Goal: among 10 crystals of space group Pmm2, one with a maximum zone-centre phonon frequency without LO shift of 227.8 cm⁻¹, within 5.0 cm⁻¹. I run Stillinger-Weber in LAMMPS on the candidates one after the other.

Here is the mean nearest-neighbour distance of each candidate, as known from earlier work:

```
candidate,mean nearest-neighbour distance (Å)
ZnHgTeSe,2.57
Zn2Cd2SeS3,2.42
Cd8Te7Se,2.76
Zn4TeSe2S,2.46
Zn3HgSe2S2,2.41
Cd4SeS3,2.54
Hg4Te3S,2.67
CdHgTeS,2.61
Zn4Te2SeS,2.47
Cd4TeSe2S,2.62
```

From what I have seen before for crystals of space group Pmm2, the maximum zone-centre phonon frequency without LO shift tends to fall as the mean nearest-neighbour distance rises. I pick candidates on that basis.

I started with Cd4TeSe2S and got 363.7 cm⁻¹.

To bring the value down I chose Cd8Te7Se, whose mean nearest-neighbour distance of 2.76 Å is larger. Its result is 229.8 cm⁻¹.

Close enough to 227.8 cm⁻¹. This is the one.